We determine the share of Mo replaced by Ta at which the volume per atom of MoN (WC type) reaches 10.843 Å³ to within 0.050 Å³, using MACE-MPA-0 calculations in MACE 0.3.16. Runs are available exclusively at 0, 33.3, 66.7 and 100 %, and no intermediate settings were examined.

The first calculation, at 66.7 %, gives 10.618 Å³. This falls short of the target, and a single run does not indicate the direction of change, so a second run is performed at 33.3 %, giving 10.272 Å³. From a linear estimate through the last two points, the target should lie at roughly 88 %. At 100 %, the closest available setting, we obtain 10.857 Å³. Agreement with 10.843 Å³ is thus achieved within the tolerance, concluding the search after three runs.